Calculations with PBE in Quantum ESPRESSO are used to track down the biaxial strain in the (11-20) plane at which the volume per atom of Hf2TiCN2 (P3m1) comes to 11.506 Å³, allowing a margin of 0.010 Å³. Because runs can only be performed at -0.5, 0, +0.5 and +1 %, the question comes down to choosing among these settings.

At 0 %, the opening run comes out at 11.340 Å³. It is known that stretching a crystal usually gives it more volume. Since the value found so far is too low, the search shifts accordingly to +0.5 %, where the result is 11.421 Å³. Fitting a straight line to the last two points puts the target near +1.02 %. At +1 %, the nearest setting available, the result is 11.502 Å³. This result is close enough to the target of 11.506 Å³, and the search stops.

The table below lists every run described above, in the order in which it was carried out.

```
strain (%)  volume per atom (Å³)
0                         11.340
0.5                       11.421
1                         11.502
```